### Choosing the biaxial strain in the (110) plane that gives GaCuSe2 (I-42d) a wanted volume per atom

We look for the biaxial strain in the (110) plane at which GaCuSe2 (I-42d) has a volume per atom of 22.77 Å³. A deviation of up to 0.04 Å³ is accepted. The calculations use SevenNet-0 in SevenNet. Calculations are available only at -1.6, -0.8, 0, +0.8 and +1.6 %.

A first calculation at +1.6 % yields 22.99 Å³.

The current value is too high. From physics, stretching a crystal usually gives it more volume. The search therefore moves to +0.8 %. This run gives 22.80 Å³.

This value is close enough to 22.77 Å³. The search ends after two runs.